The task is to find, among 8 crystals of space group C2/m, one with a formation energy of −0.455 eV/atom within 0.080 eV/atom. The formation energy is calculated with PBEsol in the unnamed code, candidate by candidate. The mean nearest-neighbour distance of each candidate is known from earlier calculations:

| candidate | mean nearest-neighbour distance (Å) |
|---|---|
| Ba2TaBiO6 | 2.1597 |
| Mg5Zn2O7 | 2.0989 |
| CoPt2Rh | 2.6582 |
| LaGa2Ag3O6 | 2.0591 |
| Sr4RhSbO8 | 2.1179 |
| Cs2CuAgO2 | 2.2365 |
| Si3GeO8 | 1.7774 |
| In4PIO4 | 2.2748 |

For crystals of space group C2/m, earlier results link a larger mean nearest-neighbour distance mostly to a higher formation energy. The next candidate is chosen accordingly.

1. Run 1, Sr4RhSbO8: −2.244 eV/atom.
2. This is too low, so next is a crystal with a larger mean nearest-neighbour distance: CoPt2Rh, with 2.6582 Å. It gives 0.014 eV/atom.
3. Above target. The next candidate, In4PIO4, has a smaller mean nearest-neighbour distance of 2.2748 Å and gives −0.985 eV/atom.

With all three runs done, the search has not reached its target of −0.455 eV/atom. The mean nearest-neighbour distance sought should fall between 2.2748 Å and 2.6582 Å, as the results and the search rule indicate, but the untried candidates all lie outside that range. The closest value, 0.014 eV/atom, belongs to CoPt2Rh.